Finding the right pressure for a chosen lattice parameter c in SrCaRu2O6 (I-42m)

Our target is a lattice parameter c of 7.983 Å for SrCaRu2O6 (I-42m), within 0.002 Å, and the setting to vary is the pressure. Each run is a SevenNet-0 calculation in SevenNet 0.13.0. The calculations can only be run at a fixed set of settings, however: 0, 2.5, 5 and 7.5 GPa.

We begin at 2.5 GPa, which yields 7.997 Å.

So far the value is too high. Since pressure usually shortens the lattice parameters, the next setting to try is 7.5 GPa, which gives 7.973 Å.

The linear estimate from the two latest runs is about 5.4 GPa. Running at 5 GPa, the nearest possible setting, gives 7.984 Å.

That lies within the tolerance, and no further runs are needed.